Calculations with PBE in VASP were made for one candidate after another, to find among 10 crystals that contain thallium one with a density of 8.82 g/cm³ within 0.20 g/cm³.

The table below gave the known mean atomic mass of each candidate.

```
candidate         structure  mean atomic mass (u)
BaTlH5               P4/mmm                    50
YTl               CsCl type                   147
TaTl              rock salt                   193
SrZn2Tl2               Cmmm                   125
TlCl              CsCl type                   120
TlI               CsCl type                   166
TlBr              CsCl type                   142
TlCuI3     cubic perovskite                   130
Tl2Hg           cubic Laves                   203
Ta2Tl                 Pn-3m                   189
```

Since earlier results for crystals that contain thallium had mostly paired a higher mean atomic mass with a higher density, this relation was used to pick the next candidate.

1. Calculation began with SrZn2Tl2, whose density came out at 5.59 g/cm³.
2. This was too low, so a crystal with a higher mean atomic mass came next: TaTl, with 193 u. It gave 13.93 g/cm³.
3. From the last two results, a straight line gave a mean atomic mass of roughly 151 u for the target. YTl, with 147 u, was nearest among those left and gave 8.86 g/cm³.

This was the crystal that had been looked for, and the search ended.